Searching films with (100) faces for a crystal with the wanted ionisation energy

The task is to find, among 10 films with (100) faces, one whose ionisation energy is 6.11 eV, within 0.10 eV. I calculate candidates one by one with PBEsol in GPAW. Earlier calculations give the mean nearest-neighbour distance for each candidate, listed below.

| candidate | crystal structure | film | mean nearest-neighbour distance (Å) |
|---|---|---|---|
| In2CuPS2(100) | I-4m2 | 8.0 Å | 2.381 |
| BaZnAsF(100) | P4/nmm | 6.3 Å | 2.496 |
| NaAlSi(100) | – | 8 Å, Al at the surface | 2.689 |
| LiAg2Br3(100) | Cmmm | 8.4 Å | 2.757 |
| GeO2(100) | rutile | 8.9 Å | 1.863 |
| In2Te5(100) | I4/m | 8.0 Å | 2.764 |
| LiGaS2(100) | Pna2_1 | 16.4 Å | 2.287 |
| Al2AsP(100) | Pmn2_1 | 3.9 Å | 2.332 |
| SrTiO3(100) | I4/mcm | 5.5 Å | 1.960 |
| Ga2InAs3(100) | Imm2 | 8.2 Å | 2.480 |

Among films with (100) faces, a larger mean nearest-neighbour distance mostly goes with a lower ionisation energy, according to earlier results. That guides which candidate I try.

For GeO2(100), the first candidate, the ionisation energy comes out at 8.40 eV. Since the result lies above the target, I pick Al2AsP(100), whose mean nearest-neighbour distance is larger at 2.332 Å. It gives 5.86 eV. Going by a straight line through the last two results, the target lies near a mean nearest-neighbour distance of 2.286 Å. The closest remaining candidate is LiGaS2(100), at 2.287 Å, which gives 6.06 eV. That is within the tolerance, so this is the crystal the search was for.